Here we have 9 crystals of three elements, and we look for one with a band gap of 2.9 eV, within 0.1 eV. The band gap is calculated for one candidate at a time with optB86b-vdW in VASP. The crystal structures themselves come from an earlier relaxation with PBE, a separate method.

Before we start, the table shows the known mean atomic mass of every candidate.

```json
[
  {"candidate": "ZrSiC2 (Cm)", "mean atomic mass (u)": 35.83},
  {"candidate": "NaNbO3 (R3c)", "mean atomic mass (u)": 32.78},
  {"candidate": "SrMoO4 (I4_1/a)", "mean atomic mass (u)": 41.26},
  {"candidate": "Si3Ge4Sn (Amm2)", "mean atomic mass (u)": 61.69},
  {"candidate": "In2Ge2O7 (C2/m)", "mean atomic mass (u)": 44.26},
  {"candidate": "SnSiO4 (P2_1)", "mean atomic mass (u)": 35.13},
  {"candidate": "TaSbO4 (Cmmm)", "mean atomic mass (u)": 61.12},
  {"candidate": "Al2CoPt (P4/mmm)", "mean atomic mass (u)": 76.99},
  {"candidate": "ZrTa3C4 (Pmmm)", "mean atomic mass (u)": 85.26}
]
```

Earlier results tell us something useful about crystals of three elements: when the mean atomic mass is higher, the band gap is mostly smaller. This guides which candidate we pick.

1. Our first candidate, SnSiO4, gives 2.6 eV.
2. Since the result is too low, the next candidate should have a lower mean atomic mass. We take NaNbO3 (32.78 u) and get 2.9 eV.

That is the crystal we wanted. The search ends here.